The aim here is to find at which biaxial strain in the (001) plane the strain normal to the plane of TiW (CsCl type) comes to 0.7 %, within 0.2 %. I answer this with PET-OMAD-S calculations in UPET. Calculations can be carried out only at the following settings: -1, -0.5, +0.5 and +1 %.

I began at +0.5 % and obtained −0.8 %. Given that a crystal that is stretched in a plane usually gets thinner across it, and that the value so far was too low, the appropriate next setting was −0.5 %. At this setting I found 0.8 %. With this value inside the tolerance, I stopped the search after two runs in total.